Out of 9 crystals that contain zinc, we want the one with an effective electron mass of 0.306 mₑ, give or take 0.007 mₑ. Each candidate gets its own LDA run in CP2K 2026.2. We didn't relax the structures in this step. They'd been relaxed with r2SCAN before.

Each candidate has a known band gap from earlier calculations. They are listed below.

| candidate | band gap (eV) |
|---|---|
| MgZn4O5 (R-3m) | 1.29 |
| CaMg2ZnCd2S6 (Cm) | 1.81 |
| Mg3Zn3TeSe3S2 (Pm) | 0.95 |
| ZnS (P6_3mc) | 1.88 |
| Na2Zn2O3 (P4_32_12) | 1.22 |
| Zn3CdTe2Se2 (Pm) | 0.41 |
| Zn5CdO6 (Cm) | 0.35 |
| Mg4Zn3O7 (R-3m) | 2.28 |
| Zn3Te2Se (P3m1) | 0.51 |

For crystals that contain zinc, a larger band gap mostly goes with a larger effective electron mass. That is what earlier results show. So it guides our choice.

We start with MgZn4O5. Its effective electron mass comes out at 0.217 mₑ.

Below target. Next is ZnS, whose band gap is larger, at 1.88 eV. We get 0.153 mₑ.

The result for ZnS moved away from the target. That goes against the rule of thumb. So the band gap isn't all that counts. We keep going. Since the value is too low, we look for a larger band gap. Mg4Zn3O7, at 2.28 eV, gives 0.306 mₑ.

So this is the crystal we were looking for.